Target: a density of 7.40 g/cm³ (tolerance 0.01 g/cm³) for ZrN (rock salt), adjusted through the strain along [001] under uniaxial stress. Method: PBEsol, VASP. Calculations are available only at -0.75, 0, +0.75 and +1.5 %.

The first run, at -0.75 %, gives 7.43 g/cm³. It is known that stretching a crystal usually lowers its density. As the value so far is too high, the next run used +0.75 % and yielded 7.36 g/cm³. A linear estimate based on the last two runs gives about -0.11 %. Of the available settings, 0 % is closest. It yields 7.40 g/cm³. The result agrees with the target of 7.40 g/cm³ within the tolerance, so no further runs were made.